Which of 11 crystals of three elements has a mean nearest-neighbour distance of 2.493 Å, to within 0.020 Å? I answer it with SevenNet-l3i5 in SevenNet 0.13.0, one candidate after another.

I start from the known mean atomic mass of the candidates, listed here.

| candidate | mean atomic mass (u) |
|---|---|
| HfMoSi (Pnma) | 100.8 |
| GaIn2As3 (P3m1) | 87.4 |
| Si3Ge4C (P3m1) | 48.3 |
| Ag3PO4 (P-43n) | 52.3 |
| Cu3Pd3Sn2 (Pmm2) | 93.4 |
| LiGaO2 (I4_1/amd) | 27.2 |
| TiVC2 (Imma) | 30.7 |
| RhPSe (P2_13) | 71.0 |
| Nb5C2N3 (R-3m) | 53.1 |
| InAgS2 (Aem2) | 71.7 |
| Ga3BSb4 (R3m) | 88.4 |

The choice follows a trend from earlier results for crystals of three elements: a higher mean atomic mass mostly comes with a larger mean nearest-neighbour distance.

1. The first candidate is Si3Ge4C, with a mean nearest-neighbour distance of 2.251 Å.
2. Since the result lies below the target, I pick RhPSe, whose mean atomic mass is higher at 71.0 u. It gives 2.353 Å.
3. That is too low, so I take a crystal with a higher mean atomic mass next: GaIn2As3, whose mean atomic mass is 87.4 u. It gives 2.588 Å.
4. Since the result lies above the target, I pick InAgS2, whose mean atomic mass is lower at 71.7 u. It gives 2.481 Å.

With 2.481 Å, InAgS2 meets the target. That takes four runs.